## Setting the minimum direct gap of MgSn5O6 (P4mm) by varying the biaxial strain in the (001) plane

At which biaxial strain in the (001) plane does the minimum direct gap of MgSn5O6 (P4mm) come to 2.06 eV, within 0.01 eV? This is determined with HSE06@PBE in GPAW 26.7.0. Prior to these calculations, the structures had been relaxed with rev-vdW-DF2. No settings other than -1.5, 0, +1.5 and +3 % were considered in the runs.

The first calculation, at 0 %, results in 2.11 eV.

As the result is too high and its dependence on the setting is not yet known, +1.5 % is tried as a second point. It yields 2.16 eV.

A straight line through the last two runs reaches the target at about −1.5 %. The nearest available setting, −1.5 %, gives 2.05 eV.

With this, the tolerance is satisfied. In total, three runs were made.